Ni2Pd (Immm): finding the share of Ni replaced by Pt that gives the wanted distance to the site's neighbours

We want the distance to the site's neighbours of Ni2Pd (Immm) to be 2.670 Å, give or take 0.003 Å. The setting we change is the share of Ni replaced by Pt. Each run is a MACE-MPA-0 calculation in MACE 0.3.16. Pick from 0, 5.56, 10 and 25 %. Those are the only settings we can run.

We start at 10 %. The result is 2.660 Å.

This is below the target. One point alone shows no direction, so we add a run at 25 %. It gives 2.669 Å.

The search ends here, after two runs, since this result meets the target within the tolerance.